**A search through films that contain lead for a given electron affinity**

The task is to find a crystal among 11 films that contain lead whose electron affinity is 2.8 eV. A deviation of 0.1 eV is allowed. We calculate one candidate after another with r2SCAN in the unnamed code. The crystal structures were relaxed beforehand with PBEsol.

For each candidate, the band gap is already known from previous calculations. The table collects them.

<table>
<tr><th>candidate</th><th>crystal structure</th><th>film</th><th>band gap (eV)</th></tr>
<tr><td>Pb3TeSeS(11-20)</td><td>P3m1</td><td>6.5 Å</td><td>0.680</td></tr>
<tr><td>Sn2Pb3Te4Se(100)</td><td>I4mm</td><td>4.5 Å</td><td>1.173</td></tr>
<tr><td>SnPb4Se5(11-20)</td><td>R-3m</td><td>4.3 Å</td><td>1.625</td></tr>
<tr><td>Pb2SeS(10-10)</td><td>R-3m</td><td>6.1 Å</td><td>0.228</td></tr>
<tr><td>PbSe(110)</td><td>rock salt</td><td>8.7 Å</td><td>1.363</td></tr>
<tr><td>SiGe2Pb(11-20)</td><td>P3m1</td><td>10.4 Å</td><td>0.361</td></tr>
<tr><td>Ge3Pb(11-20)</td><td>P3m1</td><td>4.2 Å</td><td>0.539</td></tr>
<tr><td>Na2PbO2(010)</td><td>P2_12_12_1</td><td>10.1 Å</td><td>2.513</td></tr>
<tr><td>Pb4TeSe2S(110)</td><td>P4mm</td><td>15.4 Å</td><td>0.612</td></tr>
<tr><td>Pb5TeSeS3(11-20)</td><td>R3m</td><td>8.6 Å</td><td>1.447</td></tr>
<tr><td>WPbS4(001)</td><td>I4_1/a</td><td>15.5 Å</td><td>1.024</td></tr>
</table>

Earlier data on films that contain lead help here. In these, the electron affinity is mostly smaller where the band gap is larger. This tells us which candidate to try.

The first candidate is Sn2Pb3Te4Se(100). Its electron affinity comes out as 3.6 eV. We are above the target. Next is SnPb4Se5(11-20), with a larger band gap of 1.625 eV. Its result is 3.2 eV. This is too high. So we pick a crystal with a larger band gap: Na2PbO2(010), with 2.513 eV. It gives 1.6 eV. The search ends here without a match. Based on the results so far and the rule that guided the search, the wanted crystal should have a band gap between 1.625 eV and 2.513 eV. None of the untried candidates has a band gap in that range. The closest result was that of SnPb4Se5(11-20), with 3.2 eV. The search took three runs in total.